Target maximum zone-centre phonon frequency without LO shift: candidates from crystals of space group C2/m

This search goes through 9 crystals of space group C2/m one at a time, calculating the maximum zone-centre phonon frequency without LO shift with PET-MAD-S 1.6 in UPET 0.3.1, until one reaches 578.30 cm⁻¹ within 20.00 cm⁻¹. The table below gives the bulk modulus of every candidate, taken from earlier calculations.

| candidate | bulk modulus (GPa) |
|---|---|
| Sc3AlGa2N6 | 212.05 |
| NbW2Si6 | 181.94 |
| WCS | 224.80 |
| Y2Al3As2 | 76.44 |
| Na6LiAuS4 | 29.66 |
| VWGe4 | 156.38 |
| Pb4TeSeS2 | 48.77 |
| Sc4AlN5 | 205.67 |
| Nb2AlN3 | 268.91 |

The choice is steered by earlier results for crystals of space group C2/m, in which bulk modulus and maximum zone-centre phonon frequency without LO shift mostly rise together, a higher bulk modulus going with a higher maximum zone-centre phonon frequency without LO shift.

The first candidate is Sc3AlGa2N6, and its maximum zone-centre phonon frequency without LO shift comes out as 740.59 cm⁻¹. Above target, hence a candidate with a lower bulk modulus: VWGe4, with 156.38 GPa, giving 280.78 cm⁻¹. On a straight line through the last two results, the target would lie at a bulk modulus of roughly 192.40 GPa. Among the remaining candidates NbW2Si6 comes closest, with 181.94 GPa. It gives 420.34 cm⁻¹. By a linear estimate the target sits at a bulk modulus of about 210.87 GPa, so the next candidate is Sc4AlN5, with 205.67 GPa, the nearest of those left. Result: 668.07 cm⁻¹. Stopping here. The target was 578.30 cm⁻¹, and the results together with the guiding rule put the bulk modulus between 181.94 GPa and 205.67 GPa. No candidate still to be tried falls within that window. The nearest we got was Sc4AlN5's value of 668.07 cm⁻¹.